The question is which of 11 crystals of space group Pmm2 that contain platinum reaches a mean nearest-neighbour distance of 2.486 Å, within 0.010 Å. Each candidate is calculated in turn, with PET-OMat-S in UPET. For every candidate, the mean atomic mass is known in advance. It is listed below.

```
candidate,mean atomic mass (u)
Zn3Pt3Sn2,127.35
CoPtSi2,77.55
MnNi4PdPt2,98.29
PtIrSi2,110.87
Co4NiCu5Pt2,83.53
Fe3CoNi5Pt3,92.10
PdPt3Mo2,147.26
Fe2Co2Ni7Pt,69.62
MnCo2Pt,91.97
Fe2CoNi4Pt,75.06
PdPtS2,91.41
```

The choice uses a trend seen before in crystals of space group Pmm2 that contain platinum. Crystals of this kind with a higher mean atomic mass mostly have a larger mean nearest-neighbour distance.

Start with MnNi4PdPt2. The run gives 2.594 Å. This is too high. The next choice is Fe2CoNi4Pt, whose mean atomic mass is lower, at 75.06 u. It gives 2.497 Å. A linear estimate places the target near a mean atomic mass of 72.43 u. The next candidate is Fe2Co2Ni7Pt (69.62 u), the closest of those remaining, with a result of 2.483 Å. This is the crystal we were looking for. No further candidate is needed.